Which of 11 crystals of two elements has a Debye temperature of 252.65 K, within 10.00 K? To answer this, the Debye temperature is calculated candidate by candidate at the PET-OMat-S level using UPET.

Previously computed values of the mean nearest-neighbour distance are collected for all candidates in the following table.

```
candidate     structure  mean nearest-neighbour distance (Å)
MoSi          CsCl type                                2.637
Ca2Sn      antifluorite                                3.277
Ge3C               C2/m                                1.948
Ta2Cu3           I4/mmm                                2.649
GdY                R-3m                                3.582
Mo3Si             Pm-3n                                2.524
HfW                Cmmm                                2.846
FeNi2             P-6m2                                2.493
CoMo3             Pm-3n                                2.510
Al3Ga              Cmmm                                2.873
Al3Fe5             Cmmm                                2.457
```

Previous results for crystals of two elements reveal an inverse correlation: those with a larger mean nearest-neighbour distance mostly exhibit a lower Debye temperature. This informs the order of evaluation. The search starts with FeNi2, yielding 446.46 K. The result is above the target, so Ca2Sn, with a larger mean nearest-neighbour distance of 3.277 Å, is calculated next and gives 258.92 K. The target is reproduced within the tolerance, and this crystal is accordingly selected.